This record follows a search through 11 crystals that contain aluminium for a band gap of 4.287 eV, within 0.200 eV. Each candidate is calculated in turn with HSE06@PBE, using GPAW 26.7.0. The atomic positions and cell shapes were taken from a prior relaxation with r2SCAN. The table below gives the mean atomic mass of every candidate, which is known beforehand.

| candidate | structure | mean atomic mass (u) |
|---|---|---|
| CdAl2O4 | spinel | 32.9 |
| Li4Al3GaO8 | P1 | 19.2 |
| KZr2AlO6 | Pmmm | 34.5 |
| Al3SbAsP | P3m1 | 51.4 |
| YAlO3 | cubic perovskite | 32.8 |
| BaAl2SnO6 | I-42m | 40.6 |
| Ga3AlN4 | Cm | 36.5 |
| Al3InSe6 | Cm | 67.0 |
| Hf2Al2O7 | C2/m | 47.5 |
| Al3GaSbAs2P | Pm | 56.7 |
| BaCa3Nb2Al2O12 | I4mm | 34.5 |

We rely on a trend seen in earlier results for crystals that contain aluminium. Those with a higher mean atomic mass mostly have a smaller band gap.

First we calculate BaAl2SnO6, which gives 2.353 eV. Too low. Moving to a lower mean atomic mass, the search takes Li4Al3GaO8, at 19.2 u, which returns 6.358 eV. A straight line through the two latest results meets the target at a mean atomic mass of about 30.3 u, so the next candidate is YAlO3, at 32.8 u. It yields 4.708 eV. Drawing a straight line through the last two results, we expect the target near a mean atomic mass of 36.3 u. Ga3AlN4, with 36.5 u, is the nearest remaining candidate and gives 3.747 eV. Since the value falls short of the target, CdAl2O4 was taken next because of its lower mean atomic mass of 32.9 u. The result is 4.399 eV. So this is the crystal that was looked for, and no further candidates need to be checked.